We search 10 crystals of three elements for one with an effective hole mass of 0.229 mₑ, allowing 0.030 mₑ either way. Each candidate is calculated on its own, with PBEsol in GPAW.

Here is the minimum direct gap for each candidate, as found in earlier calculations:

| candidate | structure | minimum direct gap (eV) |
|---|---|---|
| Mg3Ag2Te4 | P-43m | 0.81 |
| Hf2N2O | P-3m1 | 1.97 |
| ZnPbSe2 | P3m1 | 1.31 |
| KAgBr2 | P-3m1 | 2.22 |
| NaCu3O2 | R-3m | 1.28 |
| AlGa4As5 | I-4 | 0.69 |
| Cd2SeS | Cm | 0.75 |
| HfSi7C8 | P3m1 | 1.23 |
| CsAuSe | Cmcm | 1.88 |
| BaNa2S2 | P-3m1 | 2.91 |

To choose well, we use what earlier results show for crystals of three elements, namely that a larger minimum direct gap mostly comes with a larger effective hole mass.

We begin with Hf2N2O, and the result is 0.302 mₑ. We are above the target, which points to a smaller minimum direct gap. The next candidate is CsAuSe, with a minimum direct gap of 1.88 eV, and it gives 0.771 mₑ. CsAuSe moved us away from the target, which the rule of thumb did not predict. This shows that the minimum direct gap is only part of the story. We continue the search. To bring the value down, we go to a crystal with a smaller minimum direct gap: AlGa4As5, at 0.69 eV. This gives 0.102 mₑ. If we draw a straight line through the last two results, the target falls at a minimum direct gap of about 0.92 eV. The closest remaining candidate is Mg3Ag2Te4 (0.81 eV), which gives 0.202 mₑ. This crystal matches the target of 0.229 mₑ, so we are done after four runs.